**Finding a chosen longitudinal speed of sound in one of the crystals of space group P2/m**

Which of 11 crystals of space group P2/m has a longitudinal speed of sound of 4.81 km/s, within 0.10 km/s? The longitudinal speed of sound is calculated for one candidate at a time, with PET-OMAD-S in UPET 0.3.1.

The volume per atom of each candidate is known from earlier calculations. The table below lists them.

| candidate | volume per atom (Å³) |
|---|---|
| Al6Cu2Ir | 16.2 |
| Ge8Se5S3 | 20.6 |
| TaNbSb4 | 22.2 |
| NaScZn4N4 | 11.2 |
| TaNbN2 | 10.5 |
| AgW3 | 15.9 |
| Al2CuAu | 14.8 |
| GeSn3 | 31.7 |
| Ti4Sb2AsP | 18.3 |
| CuAu3Sn2Sb2 | 21.8 |
| Lu4Sb2AsP | 24.1 |

Known trend for crystals of space group P2/m: as volume per atom rises, longitudinal speed of sound mostly falls. The choice of candidates follows this. Candidate 1 is Lu4Sb2AsP. The calculated longitudinal speed of sound is 3.12 km/s. The result is below the target. Al2CuAu has a smaller volume per atom (14.8 Å³) and is tried next. It gives 4.59 km/s. A straight line through the last two results puts the target at a volume per atom of about 13.4 Å³. NaScZn4N4 comes nearest among those left, at 11.2 Å³. It gives 6.38 km/s. End of search. The volume per atom of the wanted crystal should be between 11.2 Å³ and 14.8 Å³. That estimate rests on the results and on the search rule. No untried candidate falls in this range. The closest result came from Al2CuAu: 4.59 km/s. Total: three runs.